For a set of 9 crystals with the fluorite structure, the task is to find one with an electron–phonon coupling constant of 0.20, within 0.01. Candidates are calculated one by one with PBEsol in the unnamed plane-wave code. Values of Fermi velocity from earlier calculations are collected for all candidates in the following table.

| candidate | mean Fermi velocity (×10⁵ m/s) |
|---|---|
| NbH2 | 5.6 |
| IrSn2 | 7.4 |
| NiSi2 | 6.6 |
| CoSi2 | 7.6 |
| LuH2 | 7.2 |
| ScH2 | 5.7 |
| VH2 | 3.6 |
| LaH2 | 5.1 |
| ZnIn2 | 13.4 |

Among crystals with the fluorite structure, a higher Fermi velocity has mostly come with a larger electron–phonon coupling constant in earlier results. The search used this to decide which candidate to try.

1. For the first candidate, NiSi2, the result is 0.27.
2. Too high, so a crystal with a lower Fermi velocity is tried: LaH2, at 5.1 ×10⁵ m/s, which gives 0.20.

The result matches the target of 0.20 within the tolerance, so this crystal is the one sought.